Dependence of the density of SiGe4Sn3 (P3m1) on biaxial strain in the (11-20) plane

This search addresses the biaxial strain in the (11-20) plane at which SiGe4Sn3 (P3m1) attains a density of 5.43 g/cm³ (tolerance 0.01 g/cm³), using VASP 6.6.1 at the PBEsol level. No settings other than -3.6, -2.4, -1.2 and 0 % were available for the calculations.

A value of 5.27 g/cm³ results from the initial calculation at 0 %. The value obtained so far was too low. Since stretching a crystal usually lowers its density, the search was moved to -2.4 %, where 5.43 g/cm³ was obtained. The target of 5.43 g/cm³ is thus met within the tolerance, and no further runs were required.